The question considered is which pressure brings the volume per atom of WMoTe2Se2 (P3m1) to 21.51 Å³, with a tolerance of 0.03 Å³. It is answered by PBE+D3(BJ) calculations in GPAW 26.7.0. The search is restricted to the computed settings, namely 0, 0.5, 1 and 1.5 GPa.

The run at 0 GPa, the first of the series, gives 21.74 Å³. As pressure lowers the volume per atom, and the value obtained so far was too high, the search continued with 0.5 GPa. The result was 21.53 Å³. This is within the tolerance, and the search ends here.